Crystals that contain tin: identification of a crystal with a specified longitudinal speed of sound

A crystal with a longitudinal speed of sound of 5.57 km/s (tolerance 0.10 km/s) is sought among 12 crystals that contain tin. Each candidate is calculated in turn, using PBEsol in the unnamed plane-wave code.

Values of volume per atom for the candidates are known from earlier calculations and are given in the following table.

```
candidate           structure  volume per atom (Å³)
SiGe2SnO8                  C2                15.313
ZrTiSnPbO6                R3m                13.317
Sn4S5                    I4/m                23.818
CuAgSn           half-Heusler                18.685
CoAuSn2                 P-3m1                18.959
Mg2GeSnAsP3                P1                23.998
PbSnS2                 P4/mmm                24.755
HfSiGeSnO8               Cmm2                10.457
MgSn2Br6                P-31m                30.665
Zn4SiSnO8                 I-4                12.308
MgAg2SnSe4              I-42m                26.754
BaSnO3       cubic perovskite                14.006
```

Among crystals that contain tin, earlier results indicate that a larger volume per atom mostly goes with a lower longitudinal speed of sound. The choice of candidates was guided by this. The first candidate is MgAg2SnSe4. Its longitudinal speed of sound comes out as 3.62 km/s. This is too low, so a crystal with a smaller volume per atom is taken next: CuAgSn, with 18.685 Å³. It gives 3.81 km/s. To raise the value, HfSiGeSnO8 is calculated (volume per atom 10.457 Å³, smaller): 7.50 km/s. From a straight line through the latest two points, a volume per atom of about 14.761 Å³ is expected. SiGe2SnO8 (15.313 Å³) is calculated next: 3.25 km/s. By the linear estimate, the volume per atom should be about 12.662 Å³. Nearest among the remaining crystals: Zn4SiSnO8, 12.308 Å³, giving 5.53 km/s. This matches the target within the tolerance, and the search ends with this crystal.